Among 11 crystals that contain vanadium, one with a formation energy of -0.93 eV/atom within 0.03 eV/atom is sought. Candidates are calculated one after the other with SevenNet-0 using SevenNet. Earlier calculations provide the volume per atom for every candidate. These values are collected below.

| candidate | volume per atom (Å³) |
|---|---|
| Ta4NbVN6 (P-6) | 11.367 |
| VSi (rock salt) | 14.721 |
| Hf2VCN2 (P-3m1) | 11.113 |
| VP2 (C2/m) | 13.713 |
| Zr2V2WMo (C2/m) | 17.650 |
| TaV3N4 (Pmm2) | 9.535 |
| TiVSi4 (Amm2) | 13.557 |
| ZrVIrSi2 (I-4m2) | 15.536 |
| VSiGe (I4mm) | 13.746 |
| NbV5Pt2 (P-4m2) | 14.687 |
| V3Mo2 (R-3m) | 14.377 |

Among crystals that contain vanadium, a larger volume per atom has generally been found to accompany a higher formation energy in earlier results. The selection of candidates is guided accordingly.

Starting with VSiGe, the calculated formation energy is -0.26 eV/atom. Since the result exceeds the target, the next candidate is chosen with a smaller volume per atom. This is TaV3N4, with a volume per atom of 9.535 Å³, and its calculation yields -0.99 eV/atom. This value is too low, so a crystal with a larger volume per atom is considered next: Hf2VCN2, whose volume per atom is 11.113 Å³. It gives -1.24 eV/atom. Against the expected tendency, Hf2VCN2 takes the value further from the target. Evidently, the volume per atom does not determine the outcome on its own. Since the result falls short of the target, the next candidate is chosen with a larger volume per atom. This is TiVSi4, with a volume per atom of 13.557 Å³, and its calculation yields -0.48 eV/atom. A linear estimate from the last two results puts the target near a volume per atom of 12.110 Å³. The closest remaining candidate is Ta4NbVN6 (11.367 Å³), which yields -0.91 eV/atom. As this value is within the tolerance of the target, the search is concluded, and this crystal is the one sought.